## Which of the crystals of four elements has the effective electron mass I was after

Which of 14 crystals of four elements has an effective electron mass of 0.192 mₑ, within 0.040 mₑ? I worked through them one at a time with r2SCAN calculations in GPAW 26.7.0.

I collected the band gap of the candidates from earlier calculations in this table:

```
candidate    structure  band gap (eV)
K2AgSbS4          Fddd           1.94
Hg2PbTe2Se          Cm           0.74
AlGaAg2Se4         I-4           1.27
Al4SeC2S           I-4           1.89
AgHgSI            Pmma           1.62
SiGeSn4O8         P3m1           1.42
Na2TaNbSe6          R3           0.88
TiSi2SnO8         P3m1           4.27
Cd4Pb2Se3S3       P3m1           1.58
ZrTiPb2O6         Amm2           3.11
K2PO3F            Pnma           5.38
CsGeI2Br          Pmmm           1.76
RbScZnN2         P-4m2           1.12
GaCuSeS           Pmm2           0.50
```

For crystals of four elements, earlier results show that those with a larger band gap mostly have a larger effective electron mass, so I used that to guide the choice.

The first run, on Al4SeC2S, gives 0.317 mₑ. With the value too high, the next candidate is SiGeSn4O8, with a smaller band gap (1.42 eV). It yields 1.052 mₑ. That result for SiGeSn4O8 goes against the trend, so the band gap alone doesn't decide it. I continued from this point. Since the value is too high, the next choice is GaCuSeS, whose band gap is smaller at 0.50 eV. The result is 0.111 mₑ. Linearly, the last two results point to a band gap of about 0.58 eV. The nearest remaining crystal is Hg2PbTe2Se with 0.74 eV. It comes out at 0.186 mₑ. So this crystal is the answer, after four runs.